Here I determine, with PET-MAD-S 1.6 calculations in UPET, the biaxial strain in the (001) plane at which Ba2YCu3O7 (Pmmm) has a strain normal to the plane of −0.344 % within 0.080 %. The available settings are -1, -0.5, +0.5 and +1 %, and I have no runs between them.

My first run is at +1 % and yields −0.731 %. The last result was too low. Since a crystal that is stretched in a plane usually gets thinner across it, the target lies toward −0.5 %, and that run gave 0.412 %. From a straight line through the last two points, the target should lie at about +0.49 %. The closest setting I can use is +0.5 %, and it gives −0.372 %. This is within the tolerance, so I stopped after three runs.